Question: at which share of P replaced by Sb does the lattice parameter a of In5As3P2 (C2) reach 13.5670 Å, within 0.0300 Å? Calculations with PBEsol in VASP 6.6.1 are used to answer it. Only the following settings can be checked: 0, 25, 50, 75 and 100 %.

A first calculation at 75 % returns 13.8254 Å. That is too high, and one run does not show which way to go. A second run at 100 % gives 13.9447 Å. Drawing a straight line through the last two results puts the target near 21 %. At 25 %, the nearest setting available, the result is 13.5635 Å. Since this is within tolerance, the search ends after three runs.